### Strain along [0001] under uniaxial stress and the volume per atom of Si3GeC4 (P3m1)

This section asks one question. What strain along [0001] under uniaxial stress gives Si3GeC4 (P3m1) a volume per atom of 10.72 Å³, within 0.01 Å³? Runs with PET-OMat-S+D3(BJ) in UPET 0.3.1 settle it. The calculations can be done at -1.5, -0.75, 0, +0.75 and +1.5 % only.

At -0.75 %, the first run yields 10.60 Å³. The current result is too low. Because stretching a crystal usually gives it more volume, the search turned to +0.75 %, which gave 10.73 Å³. The value falls within the tolerance. The search took two runs in all. An interpolation between the runs gives about +0.635 % for exactly 10.72 Å³.